Calculations with PBEsol in GPAW determine the biaxial strain in the (001) plane at which HfSn3O8 (C2/m) has a band gap of 1.72 eV, to within 0.01 eV. Runs are available only at 0, +0.8, +1.6 and +2.4 %.

The search begins at 0 %, with a result of 1.92 eV. Run one sat at the edge of the available settings and came out too high. With one side left to search, +1.6 % is next. Result: 1.79 eV.

From a straight line through the two latest results, the target is expected near +2.46 %. At +2.4 %, the nearest setting available, the result is 1.72 eV. This is within tolerance. The search ends.